# Tuning the volume per atom of Al5AsP4 (I-4) by biaxial strain in the (001) plane

To find the biaxial strain in the (001) plane at which Al5AsP4 (I-4) has a volume per atom of 20.259 Å³ within 0.030 Å³, runs at several settings are calculated with PBEsol in VASP. Calculations are available only at -3, -2, -1 and 0 %.

At −1 %, the first calculation gives 20.719 Å³.
So far the value is too high. It is known that stretching a crystal usually gives it more volume, and this points to −3 % as the next setting. The calculation there gives 20.278 Å³.
That is close enough to the target of 20.259 Å³, and the search stops here.